AlNi3 (Cu3Au type): the net spin moment per atom as a function of the share of Ni replaced by Pt

This search looks for the share of Ni replaced by Pt at which the net spin moment per atom of AlNi3 (Cu3Au type) equals 0.168 μB, with a tolerance of 0.001 μB. The calculations are done with PBEsol in VASP. Results can be obtained at 0, 16.7, 50 and 83.3 %, but not at intermediate settings.

A first calculation at 16.7 % yields 0.165 μB. This is too low, and one run does not show which direction to take. A second run at 50 % gives 0.126 μB. The result went the wrong way, so the next setting, 0 %, lies on the other side. It gives 0.168 μB. This is within the tolerance, and the search ends.